# Finding the pressure that gives BiClO (P4/nmm) the wanted maximum zone-centre phonon frequency without LO shift

The question here is which pressure gives BiClO (P4/nmm) a maximum zone-centre phonon frequency without LO shift of 470.57 cm⁻¹, within 1.00 cm⁻¹, and we settled it with PBE+D3(BJ) calculations in GPAW. The available runs are restricted to 0, 2, 4, 6 and 8 GPa, and intermediate settings were not computed.

We started at 0 GPa, which gives 466.89 cm⁻¹. With the first run at an extreme setting giving too low a value, there was only one way to go, and 2 GPa was run next, giving 471.14 cm⁻¹. The result falls within the tolerance, so no further runs are needed. In total the search took two runs. An interpolation between the runs puts the point of exactly 470.57 cm⁻¹ near 1.73 GPa.